Aim: find which of 12 crystals of space group P2_1/c has a minimum direct gap of 0.953 eV, within 0.100 eV. The minimum direct gap is calculated with WC in GPAW, one candidate at a time. The structures used here come from a relaxation with r2SCAN. That step came first.

The table gives the known mean atomic mass of each candidate.

```
candidate  mean atomic mass (u)
ZrGeO4                    37.98
SiPb2Se4                 108.34
IrAs2                    114.02
LiBO2                     12.44
CuBO2                     26.59
NaBO2                     16.45
FeAsSe                    69.91
NaHSeO4                   23.85
MnHO2                     21.99
IrP2                      84.72
NaTeHO4                   30.80
TaNO                      70.32
```

For crystals of space group P2_1/c, earlier results link mean atomic mass and minimum direct gap. A higher mean atomic mass mostly comes with a smaller minimum direct gap. The choice below follows this.

Start with TaNO. The run gives 2.111 eV. This is too high. The next choice is IrP2, whose mean atomic mass is higher, at 84.72 u. It gives 1.485 eV. A linear estimate places the target near a mean atomic mass of 96.96 u. The next candidate is SiPb2Se4 (108.34 u), the closest of those remaining, with a result of 1.770 eV. The result for SiPb2Se4 moved away from the target. This goes against the rule of thumb. So the mean atomic mass is not all that counts. The search goes on. Since the value is too high, we try IrAs2, which has a higher mean atomic mass (114.02 u). Result: 0.980 eV. This is the crystal we were looking for. No further candidate is needed.